The aim is to find, among 8 crystals of space group P4/mbm, a crystal with a density of states near the Fermi level of 0.280 states/eV per atom, allowing 0.010 states/eV per atom. Calculations with PBEsol in SIESTA 5.4.2 are done for one candidate after another. Each candidate's mean nearest-neighbour distance is known from earlier calculations. These values are shown below.

| candidate | mean nearest-neighbour distance (Å) |
|---|---|
| Zr2WSi2 | 2.5515 |
| TiNb2Si2 | 2.5084 |
| Zr2TaSi2 | 2.5793 |
| La2CdRh2 | 2.8942 |
| Lu2Pd2Sn | 2.8048 |
| Lu2Pd2Pb | 2.8394 |
| Lu2Pd2Si | 2.7130 |
| TiTa2Si2 | 2.4998 |

Earlier results give a useful pointer here: among crystals of space group P4/mbm, those with a larger mean nearest-neighbour distance tend, in most cases, to have a higher density of states near the Fermi level as well.

For La2CdRh2, the first candidate, the calculated density of states near the Fermi level is 0.735 states/eV per atom. Since the value is too high, we move to a crystal with a smaller mean nearest-neighbour distance, namely TiNb2Si2 at 2.5084 Å. Its result is 0.273 states/eV per atom. Since this result falls within the tolerance, this is the crystal that was sought, found after two runs.